The question for this part of the work was at what biaxial strain in the (010) plane the minimum direct gap of Al3In2P4N (Cm) comes to 1.120 eV, within 0.030 eV. We answered it with HSE06@PBE calculations in GPAW. The geometries entering these calculations come from an earlier relaxation with PBEsol. The calculations could only be carried out at -2, -1, 0, +1 and +2 %, so the answer has to be read from these settings.

The first run, at 0 %, gave 1.487 eV.

The result lay too high. To learn which way to move, we ran a second calculation at +2 %, giving 1.129 eV. That is close enough to the target of 1.120 eV, and no further runs were needed.